The question is which of 11 crystals that contain manganese has a volume per atom of 19.8 Å³, within 0.2 Å³. I calculated the volume per atom one candidate at a time with PBE+U in VASP 6.6.1.

The table below gives the known mean atomic mass of each candidate.

| candidate | mean atomic mass (u) |
|---|---|
| MnZnNiO4 (P4_322) | 35 |
| Sr3MnO5 (I4/mcm) | 44 |
| Cs3MnZn2F9 (P6_3/mmc) | 50 |
| Mn5Fe2SbO12 (Cm) | 35 |
| MnCuHgF6 (P-31c) | 48 |
| Sr3Mn2O5 (Immm) | 45 |
| LiMnPdF6 (P4_2nm) | 31 |
| CaMnF4 (I4/mcm) | 29 |
| KMnTlO2 (Ama2) | 66 |
| RbMn2Cr2O8 (C2/m) | 33 |
| YNbMn2O6 (P2_1/c) | 39 |

For crystals that contain manganese, earlier results show that those with a higher mean atomic mass mostly have a larger volume per atom, so I used that to guide the choice. The first run, on Sr3MnO5, gives 15.3 Å³. That is too low. The next candidate has a higher mean atomic mass. It is KMnTlO2, at 66 u, and it gives 19.8 Å³. That matches 19.8 Å³, so this is the crystal I was after, found in two runs.